### Finding the pressure that gives Ba2MgB6O12 (R-3) a chosen density

Which pressure yields a density of 3.762 g/cm³ (within 0.010 g/cm³) for Ba2MgB6O12 (R-3)? We answer with PBE calculations in VASP. Runs are possible at 0, 1.5, 3 and 4.5 GPa, and at no other setting.

A first run at 0 GPa returns 3.663 g/cm³.

The current result is too low. We use the fact that pressure raises the density and choose 1.5 GPa as the next setting. This run gives 3.760 g/cm³.

We accept this result, since it falls within the tolerance around the target 3.762 g/cm³. The search ends after two runs.